## Finding the wanted bulk modulus among crystals that contain lead

Goal: among 13 crystals that contain lead, one with a bulk modulus of 37 GPa, within 5 GPa. The bulk modulus is calculated per candidate with MACE-MPA-0 in MACE.

For each candidate the mean nearest-neighbour distance is already known from previous calculations, as shown below.

| candidate | mean nearest-neighbour distance (Å) |
|---|---|
| SrHf2PbO6 (P4/mmm) | 2.240 |
| Si2PbN4 (Pm) | 1.841 |
| Mn2Rh2Pb3Sb (Pm) | 2.715 |
| SnPb2TeSe2 (Immm) | 3.099 |
| Sr2HfPbO6 (Fm-3m) | 2.248 |
| SnPb3Te2Se2 (C2/m) | 3.131 |
| BaPbSO2 (P4/mmm) | 2.487 |
| LiRePb2O6 (Fm-3m) | 2.112 |
| NbCoPb (half-Heusler) | 2.638 |
| SrPbO2 (P-3m1) | 2.591 |
| NbSnPb2O6 (P4/mmm) | 2.214 |
| SiGe2Pb (R3m) | 2.501 |
| MgPb2Se2S (Immm) | 2.835 |

Earlier results for crystals that contain lead show that those with a larger mean nearest-neighbour distance mostly have a lower bulk modulus. This guides the choice of the next candidate. The search begins with Sr2HfPbO6, which gives 144 GPa. Since the value is above the target, the next choice is SnPb2TeSe2, whose mean nearest-neighbour distance is larger at 3.099 Å. The result is 41 GPa. This crystal meets the target of 37 GPa, and the search stops here.